### Searching films with (11-20) faces for a target electron affinity

Our goal is an electron affinity of 3.765 eV, within 0.040 eV, among 12 films with (11-20) faces. We run PBEsol+D3 in GPAW on one candidate at a time. Before running these calculations, we relaxed all structures with PBEsol. The table below lists the band gap of each candidate, taken from earlier calculations.

```
candidate          crystal structure   film  band gap (eV)
AlGaAsN(11-20)                  P3m1  3.6 Å          2.259
Al2PN(11-20)                    P3m1  6.9 Å          1.481
AlGaPN(11-20)                   P3m1  7.0 Å          1.088
Ga3AsP2(11-20)                  P3m1  3.9 Å          1.714
In2SbAs(11-20)                   R3m  8.9 Å          0.808
Bi2TeSe(11-20)                  R-3m  4.7 Å          0.194
MgZnNF(11-20)                  P-6m2  7.0 Å          1.428
Ga3SbAsP(11-20)                 P3m1  6.1 Å          0.191
In2BAs3(11-20)                  P3m1  4.0 Å          1.428
Zn2Cd2TeS3(11-20)               P3m1  6.1 Å          1.859
SnGeSiC(11-20)                  P3m1  7.4 Å          0.269
AlGaInAs3(11-20)                P3m1  4.1 Å          1.656
```

Within films with (11-20) faces, earlier results link the two properties. Crystals with a larger band gap mostly have a smaller electron affinity, and we pick the next candidate with this in mind. The first candidate is Bi2TeSe(11-20), and its electron affinity comes out as 4.038 eV. Too high. We pick In2SbAs(11-20), whose band gap is larger at 0.808 eV, and obtain 3.846 eV. From a straight line through the last two results, the target should sit at a band gap of about 1.067 eV. AlGaPN(11-20), with 1.088 eV, is the nearest remaining candidate and gives 4.272 eV. The result for AlGaPN(11-20) breaks the rule of thumb, a reminder that the band gap is not the only factor. The search continues. To bring the result down, we choose Zn2Cd2TeS3(11-20), whose band gap of 1.859 eV is larger. Its result is 3.768 eV. With this result, the crystal we were after has been found.